The question for this entry: at which strain along [1-100] under uniaxial stress does the volume per atom of TiSn3Se8 (P-3m1) reach 24.250 Å³, within 0.020 Å³? We answer it with PBE+D3(BJ) calculations in VASP 6.6.1. Only -2, -1, 0, +1 and +2 % are available as settings for a run.

We start at 0 % and get 24.423 Å³.

The current result is too high. It helps to recall that stretching a crystal usually gives it more volume. Following that, we moved to -1 %, with a result of 24.337 Å³.

From the last two runs, a straight line predicts the target at roughly -2.0 %. The nearest setting on offer is -2 %. It yields 24.254 Å³.

The result lies within the tolerance, and we stop the search at this point.

The table below collects every run mentioned so far, kept in the order it was carried out.

| strain (%) | volume per atom (Å³) |
|---|---|
| 0 | 24.423 |
| -1 | 24.337 |
| -2 | 24.254 |